Finding the pressure that gives MgCu2SiO4 (P-3m1) a target lattice parameter c

For MgCu2SiO4 (P-3m1) we ask which pressure gives a lattice parameter c of 11.665 Å within 0.006 Å. The answer comes from a series of PBE calculations carried out in VASP 6.6.1. The available settings are 0, 3, 6 and 9 GPa, and no others can be used for a run.

We begin with 9 GPa, which gives 11.543 Å. The value so far is too low. Since pressure usually shortens the lattice parameters, the next run uses 3 GPa, which gives 11.618 Å. Drawing a straight line through the last two points, we expect the target at about -0.8 GPa. At 0 GPa, the nearest setting we can use, the result is 11.661 Å. This matches the target of 11.665 Å within the tolerance, so the search stops after three runs.